Here the aim is to find, among 11 crystals that contain mercury, one with a minimum direct gap of 0.59 eV, within 0.06 eV. The calculations use r2SCAN in the unnamed plane-wave code and cover one candidate at a time. All structures had first been relaxed with PBE. The table below lists the mean atomic mass of each candidate. These values are already known.

\begin{tabular}{lrr}
\hline
candidate & structure & mean atomic mass (u) \\
\hline
CaMg2HgS4 & R3m & 52.19 \\
Zn3CdHgSe5 & Imm2 & 90.40 \\
CaMg2HgSe4 & R3m & 75.65 \\
Cd3Hg2SeS4 & R3m & 94.56 \\
CdHgS2 & Cm & 94.28 \\
Zn7HgSe2S6 & Cm & 63.03 \\
HgSnPb4S6 & P-3m1 & 111.70 \\
Mg7HgSe2S6 & Cm & 45.06 \\
CdHgS2 & P3m1 & 94.28 \\
CaMg2HgO4 & R3m & 44.16 \\
ZnHgS2 & Cm & 82.52 \\
\hline
\end{tabular}

Earlier results for crystals that contain mercury show that those with a higher mean atomic mass mostly have a smaller minimum direct gap. This guides the choice.

The search begins with CaMg2HgS4, which gives 2.01 eV. The value is too high. So the search moves to a higher mean atomic mass. The next candidate is Cd3Hg2SeS4 (94.56 u), which gives 0.38 eV. A straight line through the last two results puts the target at a mean atomic mass of about 89.10 u. Of the candidates left, Zn3CdHgSe5 comes nearest, at 90.40 u. It gives 0.84 eV. This lies above the target. A crystal with a higher mean atomic mass is tried next: CdHgS2 (Cm), at 94.28 u. The result is 0.59 eV. That matches the target. No further crystal needs to be checked.